# A search over the biaxial strain in its plane for a desired maximum zone-centre phonon frequency without LO shift in NbSe2 (single layer)

For NbSe2 (single layer), the biaxial strain in its plane is to be found at which the maximum zone-centre phonon frequency without LO shift equals 274.8 cm⁻¹ within 1.0 cm⁻¹. To this end, a series of calculations is performed in GPAW with PBE. Runs were possible at -1.5, -0.75, 0, +0.75 and +1.5 % only, and the discussion below is confined to these settings.

The search begins at 0 %, where the result is 285.9 cm⁻¹. This value is above the target, and a single run does not reveal in which direction the setting should change. A second calculation is therefore made at +0.75 %, giving 280.6 cm⁻¹. The straight line defined by the last two results crosses the target at roughly +1.57 %. The run at +1.5 %, the nearest setting, gives 275.0 cm⁻¹. As this value is within the tolerance of the target, the search is concluded, having required three runs in total.